**Screening crystals that contain nitrogen for a given elastic constant C11**

This section asks which of 14 crystals that contain nitrogen reaches an elastic constant C11 of 173.0 GPa, to within 10.0 GPa. Candidates are calculated one by one with PET-OMat-S in UPET 0.3.1.

The candidates are listed below together with their volume per atom. Each value is taken from earlier calculations.

| candidate | structure | volume per atom (Å³) |
|---|---|---|
| WN | wurtzite | 11.948 |
| Sc2AlIn2N5 | R3m | 11.517 |
| Hf3CN2 | P-3m1 | 11.973 |
| YInN2 | P3m1 | 17.168 |
| TaNbV2CN3 | P4mm | 10.091 |
| Ta3VN2 | P3m1 | 12.847 |
| TaN | P-62m | 11.559 |
| InBPN | R3m | 14.114 |
| WMo3N4 | P-3m1 | 10.129 |
| YSc3GaN5 | R3m | 11.804 |
| TaMo3N4 | P-3m1 | 10.292 |
| ZrCr2MoN4 | P3m1 | 9.952 |
| TaW2N3 | R32 | 10.591 |
| NbN | rock salt | 11.053 |

For crystals that contain nitrogen, earlier results link volume per atom and elastic constant C11. Those with a larger volume per atom mostly have a lower elastic constant C11. This relation guides the choice.

1. Hf3CN2 is calculated first. The result is 450.0 GPa.
2. Since the result lies above the target, a crystal with a larger volume per atom is taken next: YInN2, at 17.168 Å³, which gives 170.2 GPa.

This value is within the tolerance. The search thus ends after two runs with this crystal.